**Finding the biaxial strain in the (0001) plane that gives MgZnO2 (P3m1) a wanted minimum optical phonon frequency**

We look for the biaxial strain in the (0001) plane that brings the minimum optical phonon frequency of MgZnO2 (P3m1) to 137.3 cm⁻¹, allowing a deviation of 1.0 cm⁻¹. The runs are PET-OMat-S+D3(BJ) calculations carried out in UPET 0.3.1. Calculations are available only at 0, +0.8, +1.6 and +2.4 %, so the answer has to be chosen from among these settings.

We begin at 0 % and obtain 129.6 cm⁻¹. We started at one end of the available settings, and the value there is too low. Only the settings on the opposite side can help, so the next run uses +0.8 % and yields 132.1 cm⁻¹. Drawing a straight line through the last two results, we expect the target near +2.46 %. We therefore run at +2.4 %, the closest available setting, and obtain 139.7 cm⁻¹. A linear estimate based on the last two runs gives about +1.89 %. The nearest possible setting, +1.6 %, yields 134.6 cm⁻¹. The target of 137.3 cm⁻¹ lies between the results for +1.6 % and +2.4 %, which are neighbouring settings, yet neither result is within the tolerance. The closer of the two is +2.4 %, with 139.7 cm⁻¹, and a straight line between the two results reaches the target at about +2.02 %.

The table below lists every run described above, in the order in which it was carried out.

```
strain (%)  min. optical phonon at Γ (cm⁻¹)
0                                     129.6
0.8                                   132.1
2.4                                   139.7
1.6                                   134.6
```